# Picking a crystal by shortest interatomic distance from among crystals that contain tellurium

Let's find a crystal among 9 crystals that contain tellurium whose shortest interatomic distance is 2.841 Å, within 0.020 Å. We run the unnamed code with r2SCAN on one candidate at a time. For every candidate we already know the mean atomic mass, listed below.

| candidate | structure | mean atomic mass (u) |
|---|---|---|
| BeTe | rock salt | 68.31 |
| ZnTe | zinc blende | 96.49 |
| Ba2CaTeO6 | Fm-3m | 53.83 |
| MgTe | wurtzite | 75.95 |
| CdTe | zinc blende | 120.00 |
| GeTe | R3m | 100.11 |
| HgTe | zinc blende | 164.09 |
| BeTe | zinc blende | 68.31 |
| TeO2 | fluorite | 53.20 |

Earlier results for crystals that contain tellurium show that those with a higher mean atomic mass mostly have a larger shortest interatomic distance, and we use this to guide the choice.

Our first choice is ZnTe, and we get 2.647 Å. This is below the target. The next crystal is GeTe, whose mean atomic mass of 100.11 u is higher. It gives 2.815 Å. With the value below the target, CdTe is tried next for its higher mean atomic mass of 120.00 u. The result is 2.840 Å. That settles it: this is the crystal we were looking for, found after three runs.